Here 11 crystals of space group P3m1 that contain oxygen are screened for a minimum direct gap of 0.953 eV, with a tolerance of 0.200 eV, by calculating one candidate after the other with AM05 in SIESTA 5.4.2. The table below lists the formation energy for each candidate, taken from earlier calculations.

| candidate | formation energy (eV/atom) |
|---|---|
| CdSn3O4 | -1.0877 |
| Si3CO8 | -2.1227 |
| Zn4SiGeO8 | -1.6897 |
| Si3GeO8 | -2.3354 |
| Si3SnO8 | -2.2143 |
| Cd4SiGeO8 | -1.5202 |
| MgBeO2 | -2.5098 |
| Zn3CdO4 | -1.3985 |
| Mg4SiGeO8 | -2.5086 |
| BeCdO2 | -1.5982 |
| La5AlO9 | -3.1869 |

Earlier results for crystals of space group P3m1 that contain oxygen show that those with a higher formation energy mostly have a smaller minimum direct gap, which helps guide the choice of the next candidate. The search begins with Mg4SiGeO8, for which the minimum direct gap is 3.745 eV. As the result lies above the target, the search continues with Cd4SiGeO8, where the formation energy is higher at -1.5202 eV/atom, and obtains 0.977 eV. That matches the target of 0.953 eV, and the search ends after two runs.